For La2ZnNiSb4 (P-4m2), the pressure is sought at which the mean nearest-neighbour distance comes to 2.878 Å, with a tolerance of 0.004 Å. The runs are MACE-MPA-0 calculations performed in MACE. The set of settings at which runs are possible is limited to 0, 2, 4 and 8 GPa.

The search begins at 2 GPa, where the value is 2.930 Å. The current value is too high. It is known that pressure usually brings the atoms closer together. The search therefore moves to 4 GPa, which yields 2.910 Å. A straight line through the last two runs reaches the target at about 7.2 GPa. The nearest available setting, 8 GPa, gives 2.876 Å. The target, 2.878 Å, is thus reached within the tolerance after three runs.